### Matching a target density of states near the Fermi level within a set of films with (001) faces that contain carbon

The task: find, among 16 films with (001) faces that contain carbon, one with a density of states near the Fermi level of 0.402 states/eV per atom, to within 0.020 states/eV per atom. Each candidate is calculated separately with PBEsol in GPAW.

We already know the mean nearest-neighbour distance of every candidate from earlier calculations. Here they are.

| candidate | crystal structure | film | mean nearest-neighbour distance (Å) |
|---|---|---|---|
| ZrHf2C3(001) | Immm | 19.6 Å | 2.27 |
| TiTa2C3(001) | I4/mmm | 13.2 Å | 2.13 |
| TaC(001) | – | 11 Å, Ta at the surface | 2.17 |
| Mo2C(001) | Pbcn | 10.4 Å | 2.07 |
| WMoC(001) | P2_1/c | 6.0 Å | 2.06 |
| HfTa2C3(001) | Cmcm | 6.7 Å | 2.17 |
| Zn2C(001) | P4_2/mnm | 8.2 Å | 1.95 |
| Hf3Ti2C5(001) | – | 12 Å, Ti at the surface | 2.19 |
| Hf2NbC3(001) | – | 14 Å, Nb at the surface | 2.19 |
| NbC(001) | rock salt | 6.7 Å | 2.15 |
| Hf2TaC3(001) | I4/mmm | 20.4 Å | 2.23 |
| ZrVC2(001) | – | 9 Å, V at the surface | 2.06 |
| Hf3Nb2C5(001) | – | 12 Å, Nb at the surface | 2.18 |
| Hf2TiC3(001) | – | 14 Å, Ti at the surface | 2.20 |
| Ta2VC3(001) | Immm | 9.2 Å | 2.11 |
| HfNbC2(001) | – | 9 Å, Hf at the surface | 2.21 |

Earlier results for films with (001) faces that contain carbon give a useful rule. A larger mean nearest-neighbour distance mostly comes with a lower density of states near the Fermi level. So the mean nearest-neighbour distance guides the choice.

We start with ZrHf2C3(001). The result is 0.279 states/eV per atom. Since the result is too low, we choose a crystal with a smaller mean nearest-neighbour distance. This is HfNbC2(001), at 2.21 Å. Its result is 0.271 states/eV per atom. The result for HfNbC2(001) moved away from the target. This goes against the rule of thumb. So mean nearest-neighbour distance is not all that counts. The search goes on. Since the result is too low, we choose a crystal with a smaller mean nearest-neighbour distance. This is NbC(001), at 2.15 Å. Its result is 0.391 states/eV per atom. So the search ends with this crystal, close enough to 0.402 states/eV per atom.